Which biaxial strain in the (001) plane gives Cu2ZnSnS4 (I-4) a mean nearest-neighbour distance of 2.2981 Å, within 0.0008 Å? Runs with PBEsol in SIESTA 5.4.2 settle it. The available settings are -1.6, -0.8, 0, +0.8 and +1.6 %, and no others.

At 0 %, the first result is 2.3063 Å. So far the result is too high, and stretching a crystal usually moves its atoms apart. The search therefore moves to −0.8 % and obtains 2.3023 Å. The linear estimate from the last two runs is about −1.64 %, so the next run is at −1.6 %, the closest available setting: 2.2984 Å. That meets the target 2.2981 Å within the tolerance. Search complete after three runs.